**The ionisation energy of single layers: locating a match**

We search among 10 single layers for one with an ionisation energy of 5.20 eV within 0.03 eV, computing one candidate after the other with PBEsol in the unnamed plane-wave code.

For each candidate, the table gives the mean nearest-neighbour distance known from earlier calculations.

```
candidate     mean nearest-neighbour distance (Å)
AlN                                         1.798
AlInSe2                                     2.551
Sn3BiSb5Te12                                3.039
Li3ScGa2S6                                  2.341
ZnGa2O4                                     1.864
Pb3BiSb5Te12                                3.064
Y2Sb4Te9                                    2.978
GaN                                         1.837
Bi5SbTe9                                    3.053
BN                                          1.446
```

Earlier results for single layers show that those with a larger mean nearest-neighbour distance mostly have a lower ionisation energy. We use this to guide the choice.

We start with AlInSe2, which gives 5.32 eV. That is too high, so we take a crystal with a larger mean nearest-neighbour distance: Y2Sb4Te9, with 2.978 Å. It gives 5.18 eV. The result satisfies the target 5.20 eV, so the search ends here. It takes two runs.